## Tuning the density of Cd4Te3Se (R3m) by pressure

At which pressure does the density of Cd4Te3Se (R3m) equal 6.201 g/cm³, within 0.030 g/cm³? The question is answered by PBEsol calculations in SIESTA 5.4.2. Calculations can be carried out only at the following settings: 0, 2, 4 and 6 GPa.

The initial run is made at 6 GPa and gives 6.391 g/cm³. At this stage the result was too high. It is known that pressure raises the density. Accordingly, the search moved to 2 GPa, where the calculated value was 5.999 g/cm³. Drawing a straight line through the two latest results gives about 4.1 GPa for the target. The run is made at 4 GPa, the nearest available setting, and yields 6.204 g/cm³. With 6.204 g/cm³ at 4 GPa, the target is met after three runs.